### Searching for a wanted substitution energy across sulfur-doped crystals

We have 12 sulfur-doped crystals, and we want to find one with a substitution energy of 4.684 eV, within 0.200 eV. The substitution energy is calculated with PBEsol in the unnamed code, one candidate at a time.

For each candidate, the change in volume per atom is already known from earlier calculations. The table that follows lists them.

<table>
<tr><th>candidate</th><th>crystal structure</th><th>defect</th><th>change in volume (%)</th></tr>
<tr><td>NbVC2</td><td>P-6m2</td><td>S-doped, cell of 36 atoms</td><td>2.03</td></tr>
<tr><td>Zr5Sn2C3</td><td>R-3m</td><td>S-doped, cell of 30 atoms</td><td>1.80</td></tr>
<tr><td>CaF2</td><td>fluorite</td><td>S-doped, cell of 48 atoms</td><td>3.34</td></tr>
<tr><td>TaP</td><td>I4_1md</td><td>S-doped, cell of 36 atoms</td><td>-0.27</td></tr>
<tr><td>Mg2GaCuSe4</td><td>I-42m</td><td>S-doped, cell of 40 atoms</td><td>-0.78</td></tr>
<tr><td>CdGeP2</td><td>I-42d</td><td>S-doped, cell of 32 atoms</td><td>0.74</td></tr>
<tr><td>Y4HfN5</td><td>I4/m</td><td>S-doped, cell of 30 atoms</td><td>2.97</td></tr>
<tr><td>ScAlN2</td><td>C2/m</td><td>S-doped, cell of 48 atoms</td><td>2.35</td></tr>
<tr><td>MgVO3</td><td>Cmcm</td><td>S-doped, cell of 40 atoms</td><td>1.90</td></tr>
<tr><td>NbGaO4</td><td>C2/m</td><td>S-doped, cell of 36 atoms</td><td>3.05</td></tr>
<tr><td>WP</td><td>WC type</td><td>S-doped, cell of 36 atoms</td><td>-0.04</td></tr>
<tr><td>Ti2AlC</td><td>P6_3/mmc</td><td>S-doped, cell of 32 atoms</td><td>2.00</td></tr>
</table>

Earlier results for sulfur-doped crystals show that those with a larger change in volume per atom mostly have a higher substitution energy as well. We can use this to guide our choice among the candidates.

First we take S-doped Zr5Sn2C3, for which the substitution energy is -0.617 eV. Too low. So the next pick has a larger change in volume per atom. S-doped NbGaO4, with 3.05 %, gives 4.029 eV. The last two results define a straight line, and that line meets the target at a change in volume per atom of about 3.23 %. Of the remaining candidates, S-doped CaF2, with 3.34 %, is the best match. It gives 7.216 eV. Here the search stops without a result. If we follow the rule that guided it and look at the values gathered so far, the change in volume per atom we are after should be between 3.05 % and 3.34 %. No untried candidate sits inside those bounds. Of all the crystals we computed in three runs, S-doped NbGaO4 came closest, with a value of 4.029 eV.